The aim was to identify which of 9 crystals of space group P3m1 that contain sulfur had a maximum zone-centre phonon frequency without LO shift of 364.87 cm⁻¹ within 3.00 cm⁻¹. Candidates were calculated one after the other with PET-OMAD-S in UPET. Prior calculations supplied the volume per atom for the candidates, which is tabulated as follows.

| candidate | volume per atom (Å³) |
|---|---|
| CuAsS2 | 17.66 |
| MgHg3Te2S2 | 29.03 |
| Cd6Te2SeS3 | 28.28 |
| Zn2Cd4Se3S3 | 24.48 |
| Mg2SeS | 24.27 |
| Zn6Te2SeS3 | 22.57 |
| MgZnCdS3 | 22.11 |
| Hg6Te2SeS3 | 28.86 |
| Hg8SeS7 | 25.74 |

Previous results on crystals of space group P3m1 that contain sulfur showed the volume per atom and the maximum zone-centre phonon frequency without LO shift mostly moving in opposite directions, those with a larger volume per atom having a lower maximum zone-centre phonon frequency without LO shift. This guided the search.

The first candidate was Zn2Cd4Se3S3, with a calculated maximum zone-centre phonon frequency without LO shift of 315.54 cm⁻¹. The value lay below the target, and the search moved to a smaller volume per atom. The candidate CuAsS2, with a volume per atom of 17.66 Å³, gave 365.53 cm⁻¹. This crystal was accordingly the one sought, and no further candidates were examined after two runs.